### Finding the pressure that gives CdRh2Sn (Heusler) a chosen Fermi velocity

Here we search for the pressure that brings the Fermi velocity of CdRh2Sn (Heusler) to 3.90 ×10⁵ m/s, to within 0.01 ×10⁵ m/s. Each trial is a calculation with PBEsol in GPAW. Only 0, 2.5, 5 and 7.5 GPa are available as settings for the runs, and any answer must be chosen from among them.

Our first calculation, at 2.5 GPa, yields 3.83 ×10⁵ m/s. The value falls short of the target, but we need a second point to see the trend. At 5 GPa we obtain 3.87 ×10⁵ m/s. If we draw a straight line through the two most recent results, it meets the target near 6.9 GPa. We therefore run at 7.5 GPa, the closest available setting, and get 3.90 ×10⁵ m/s. That result is close enough to the target, 3.90 ×10⁵ m/s, and the search ends after three runs.